Which of 10 films with (11-20) faces has an electron affinity of 1.514 eV, within 0.100 eV? We calculate the electron affinity for one candidate at a time, with PBE in Quantum ESPRESSO 7.5.

Known band gap of the candidates, from earlier calculations:

| candidate | crystal structure | film | band gap (eV) |
|---|---|---|---|
| HfAl2CdO6(11-20) | P-3m1 | 6.8 Å | 2.184 |
| AgSnSe2(11-20) | R-3m | 8.1 Å | 0.370 |
| K4NaCl5(11-20) | R-3m | 4.4 Å | 4.529 |
| ZnS(11-20) | R3m | 7.7 Å | 2.535 |
| ScInCdO4(11-20) | R3m | 5.2 Å | 1.299 |
| YScO3(11-20) | P3m1 | 3.5 Å | 3.108 |
| Cs2PtI3Cl3(11-20) | R3m | 12.1 Å | 1.247 |
| SrZn2N2(11-20) | P-3m1 | 7.1 Å | 0.339 |
| BaCaF4(11-20) | R-3m | 4.2 Å | 5.710 |
| MgZnTe2(11-20) | P3m1 | 11.2 Å | 2.009 |

The choice is guided by earlier results for films with (11-20) faces: there, a larger band gap mostly means a smaller electron affinity.

Run 1, ZnS(11-20): 3.639 eV. Above target. The next candidate, BaCaF4(11-20), has a larger band gap of 5.710 eV and gives 1.151 eV. The result is below the target, so the next candidate has a smaller band gap. K4NaCl5(11-20), at 4.529 eV, gives 1.577 eV. That matches the target of 1.514 eV, so this crystal is the one sought. The search ends after three runs.